V3Ge (Pm-3n): vary shear strain between [001] and [110] until the density of states near the Fermi level is 1.47 states/eV per atom (tolerance 0.01 states/eV per atom). Calculated with PBEsol using the unnamed plane-wave code. Runs are available only at 0, +1.12, +2.25 and +3.38 %.

First run at 0 % gives 1.56 states/eV per atom. Result of the first run is above the target. That run already sat at the limit of the range, so the search can only move one way. +2.25 % gives 1.51 states/eV per atom. From a linear fit to the last two runs, target near +4.0 %. Closest setting +3.38 % gives 1.48 states/eV per atom. This is within the tolerance around the target of 1.47 states/eV per atom, so the search ends here after three runs.

The runs so far are listed below in chronological order.

| strain (%) | DOS within 0.2 eV of the Fermi level (states/eV per atom) |
|---|---|
| 0 | 1.56 |
| 2.25 | 1.51 |
| 3.38 | 1.48 |